Setting the pressure for a given density of Rb2Sn2H5Br (P4/mmm)

It is to be determined at which pressure a density of 3.84 g/cm³ ± 0.03 g/cm³ is obtained for Rb2Sn2H5Br (P4/mmm). PBE calculations are run in GPAW 26.7.0 for this. Runs can be performed at the following settings only: 0, 1, 2, 3 and 4 GPa.

The search is started at 0 GPa, where 3.63 g/cm³ results. It is known that pressure raises the density. With the current value too low, the search was therefore moved to 2 GPa, which gave 4.00 g/cm³. The last two runs are joined by a straight line, which meets the target at about 1.1 GPa. The nearest setting, 1 GPa, gives 3.84 g/cm³. With this, the target of 3.84 g/cm³ is met within the tolerance, and the search is ended.